# Search among crystals of four elements for a target effective electron mass

This entry searches 11 crystals of four elements for an effective electron mass of 0.164 mₑ within 0.020 mₑ. Each candidate is calculated in turn with optB88-vdW in CP2K. The geometries were relaxed with r2SCAN prior to these calculations.

The following values of band gap come from earlier calculations on the candidates.

| candidate | structure | band gap (eV) |
|---|---|---|
| SrCaAsI | Pmm2 | 0.603 |
| Mg3Zn4HgS8 | R3m | 1.742 |
| Zn3CdTeSe3 | R3m | 0.728 |
| MgZn4Hg3S8 | R3m | 0.763 |
| Sr3ZrHf2O9 | P4/mmm | 3.513 |
| K3AuSi3Ge | Pmn2_1 | 0.833 |
| Cs2Ca2Br3Cl3 | Pmm2 | 4.631 |
| MgHfIn2O6 | P-3m1 | 1.557 |
| Rb2KScF6 | Fm-3m | 6.614 |
| Zn3CdTe3Se | R3m | 0.755 |
| Rb2KAlF6 | Fm-3m | 6.804 |

Among crystals of four elements, a larger band gap has mostly gone with a larger effective electron mass in earlier results. The choice of the next candidate relies on this, within crystals of four elements only.

The first candidate is Zn3CdTeSe3, with an effective electron mass of 0.073 mₑ. The next candidate, Mg3Zn4HgS8, has a larger band gap of 1.742 eV and gives 0.169 mₑ. This crystal is the one that was looked for. No further candidates are checked.